Problem: find the thickness of a film with (110) faces for which the calculated electron affinity of InN (zinc blende) lies within 0.020 eV of 5.163 eV. Method: LDA, in CP2K 2026.2. The crystal structures used here had been relaxed beforehand with PBE. Only the following settings are available for runs: 3.6, 5.3, 7.1 and 8.9 Å.

A first calculation at 7.1 Å yields 5.051 eV. Too low, but a single point says nothing about the slope. We therefore run at 3.6 Å, which gives 4.725 eV. The last step went the wrong way, so we try 8.9 Å, on the other side. This gives 5.160 eV. This meets the target: at 8.9 Å the value is 5.160 eV, after three runs.